In this example we wanted to know at which share of Cl replaced by Br the mean nearest-neighbour distance of TiCl4 (P2/c) reached 2.248 Å, within 0.008 Å. We answered this with PET-MAD-S 1.6+D3(BJ) calculations in UPET. We could only run calculations at 0, 37.5, 50, 75 and 100 %, so we limited the search to these settings.

We started at 37.5 % and got 2.300 Å. The result was too high. With only one point we could not know which way to go, so a second run at 75 % followed. It gave 2.377 Å. From the last two points, a straight line gave about 12 % for the target. The nearest available setting was 0 %. It gave 2.252 Å. Since this was close enough to the target of 2.248 Å, no further runs were needed.